**Finding a wanted minimum direct gap among crystals of space group R-3 that contain oxygen**

The question is which of 12 crystals of space group R-3 that contain oxygen has a minimum direct gap of 4.04 eV, within 0.10 eV. I calculated the minimum direct gap for one candidate at a time, with PBE in SIESTA 5.4.2. The structures were not relaxed with the method used here. That step was done with PBEsol.

Below is the mean atomic mass of each candidate, known before the search.

| candidate | mean atomic mass (u) |
|---|---|
| Na2TaNbO6 | 42 |
| La2ScAlO6 | 45 |
| CaMgSi2O6 | 22 |
| Sc3InO6 | 35 |
| Al2O3 | 20 |
| Li2TaNbO6 | 38 |
| La4Zr2HfO12 | 58 |
| Ba2CdB6O12 | 31 |
| Li8ZrO6 | 16 |
| Al3InO6 | 29 |
| SiSn3O8 | 43 |
| Ba2TaBiO6 | 76 |

For crystals of space group R-3 that contain oxygen, earlier results link the two properties in opposite directions. Those with a higher mean atomic mass mostly have a smaller minimum direct gap. I picked candidates on that basis. I started with Li8ZrO6, which gives 5.22 eV. The value is too high. Next came Ba2CdB6O12, with a higher mean atomic mass of 31 u. That gives 5.05 eV. The result is above the target. I moved to a crystal with a higher mean atomic mass, Na2TaNbO6 with 42 u. It comes out at 2.28 eV. A straight line through the last two points suggests a mean atomic mass of about 35 u. So I took Sc3InO6, at 35 u, the closest remaining match. That gives 4.06 eV. That settles it, after four runs in total.